Worked example: which share of Ba replaced by Ca yields the wanted volume per atom for BaTaO3 (cubic perovskite)

Our target is a volume per atom of 13.415 Å³ for BaTaO3 (cubic perovskite), with a tolerance of 0.060 Å³. The quantity to vary is the share of Ba replaced by Ca. Calculations are done with PBEsol in VASP 6.6.1. Runs are possible only at the settings 0, 33.3, 66.7 and 100 %.

We begin at 0 %. The result is 13.612 Å³. The first setting lies at the end of the range. Its value is too high. So the search continues on the one side that is left, with 66.7 %. This gives 13.021 Å³. The linear estimate is 22 %. Of the available settings, 33.3 % is nearest. It yields 13.303 Å³. The results for 0 % and 33.3 % lie on either side of 13.415 Å³. These two settings are neighbours. Neither is within the tolerance. We therefore keep 33.3 %, whose result is 13.303 Å³. The target would be reached at about 21 % on a straight line between them.